Using r2SCAN in the unnamed plane-wave code, the density is calculated for one candidate after another, in order to find which of 12 crystals of two elements reaches 4.88 g/cm³ within 0.30 g/cm³.

The table below lists the mean atomic mass of each candidate, which is already known.

```
candidate,structure,mean atomic mass (u)
Ag2B,Pnnm,75.5
NbN,zinc blende,53.5
Ti3Si,P4_2/n,42.9
Nb5W2,I4/mmm,118.9
La5Sn3,P6_3/mcm,131.3
Al3Ni5,Cmmm,46.8
RbIn,Fd-3m,100.1
InAu5,R32,183.3
CsCl,CsCl type,84.2
CaO2,I4/mmm,24.0
Y6O,P-31m,78.5
TiMo5,P4/mmm,87.9
```

The choice is guided by earlier results for crystals of two elements: where the mean atomic mass is higher, the density is mostly higher as well.

For CsCl, the first candidate, the calculation gives 3.94 g/cm³. Since the value is too low, a candidate with a higher mean atomic mass is chosen, namely RbIn (100.1 u). The calculation gives 4.71 g/cm³. This lies within the tolerance, and the crystal is accordingly the one sought.